### Exercise: the thickness of a film with (11-20) faces that gives AlInSbP (R3m) a chosen ionisation energy

The ionisation energy of AlInSbP (R3m) is to reach 5.34 eV, within 0.02 eV, by a suitable choice of thickness of a film with (11-20) faces. Calculations with HSE06@PBE in GPAW find it. Structures: relaxed with r2SCAN before the calculations reported here. The available settings are limited to 4.3, 6.5, 8.6 and 10.8 Å.

Start at 6.5 Å: the result is 5.44 eV. The value is above the target, but one point gives no direction. A second run at 8.6 Å gives 5.39 eV. Right direction, but not far enough. Going on to 10.8 Å gives 5.33 eV. The result meets the target 5.34 eV within the tolerance, so no further run is needed.

The runs are listed below in the order in which they were made.

```
thickness (Å)  ionisation energy (eV)
6.5                              5.44
8.6                              5.39
10.8                             5.33
```